The question here is which of 13 crystals with the antifluorite structure has an elastic constant C12 of 80.0 GPa, within 3.0 GPa. The elastic constant C12 is calculated for one candidate at a time with PET-OMat-S in UPET 0.3.1. Each candidate's mean nearest-neighbour distance has been calculated before, and the table below summarizes these results.

```
candidate  mean nearest-neighbour distance (Å)
Ga2Au                                     2.68
Hg2Pt                                     2.83
Zn2Pt                                     2.59
In2Cu                                     2.76
Cd2Pt                                     2.80
Ga2Pt                                     2.61
Al2Au                                     2.62
Pd2Si                                     2.48
Ag2Pb                                     2.92
Cs2S                                      3.56
Fe2Ni                                     2.36
Co2P                                      2.23
Cu2Ru                                     2.48
```

Earlier results for crystals with the antifluorite structure indicate that a larger mean nearest-neighbour distance mostly goes with a lower elastic constant C12, and the workflow uses this to choose among the candidates.

The first calculation, for Ga2Au, yields 75.1 GPa. This is too low, so the next candidate should have a smaller mean nearest-neighbour distance. The choice is Al2Au, whose mean nearest-neighbour distance is 2.62 Å, and it gives 78.4 GPa. Since the result lies within the tolerance around the target of 80.0 GPa, this crystal is the one sought, and the search is complete.